Here it is shown how one of 10 crystals of space group Immm can be found with a Young's modulus within 10.00 GPa of 73.61 GPa. Each calculation is made with PET-MAD-S 1.6 in UPET and covers a single candidate.

Before the search is started, the known values of volume per atom for the candidates are listed, taken from earlier calculations.

| candidate | volume per atom (Å³) |
|---|---|
| WMo3Si8 | 13.29 |
| W3MoSi8 | 13.31 |
| Ti3V2N5 | 9.17 |
| Hg2PbTeSe2 | 27.70 |
| Ba3Al2In2 | 36.69 |
| Ti2NbN3 | 9.93 |
| Zr2HfCN2 | 12.29 |
| Y3SeS2 | 22.04 |
| Pb3Se2S | 28.63 |
| InAs | 22.99 |

In earlier results for crystals of space group Immm, crystals with a larger volume per atom mostly showed a lower Young's modulus. Candidates are therefore picked with this trend in mind.

A value of 366.42 GPa is obtained for Zr2HfCN2, the first candidate.

This result is too high, so a crystal with a larger volume per atom is chosen next: Pb3Se2S, whose volume per atom is 28.63 Å³. It gives 61.36 GPa.

The next candidate is chosen with a straight line through the last two results, which meets the target at a volume per atom of about 27.97 Å³. This is closest to Hg2PbTeSe2 (27.70 Å³), which gives 50.68 GPa.

The result for Hg2PbTeSe2 has moved away from the target, against the rule of thumb. So volume per atom is not all that counts, and the search is continued. A smaller volume per atom should bring the value up, so InAs is chosen, with 22.99 Å³. Its result is 79.40 GPa.

With this crystal the target is reached, so no further candidates need to be calculated.